## Search over strain along [0001] under uniaxial stress for a target uniaxial stress in ScAlO3 (R32)

The search described below seeks the strain along [0001] under uniaxial stress at which ScAlO3 (R32) has a uniaxial stress of 2.47 GPa, within 0.50 GPa, with every run done with PBEsol in Quantum ESPRESSO. Runs are available at -2, -1, +1 and +2 % and at no other settings, which means the setting in question can only be one of these.

A first calculation at +2 % yields 5.22 GPa. It is known that more stretching needs more tensile stress. With the current value too high, this pointed the search toward +1 %, and the run there gave 2.59 GPa. Since the value is within the tolerance, the search ends at this run, having used two runs in total.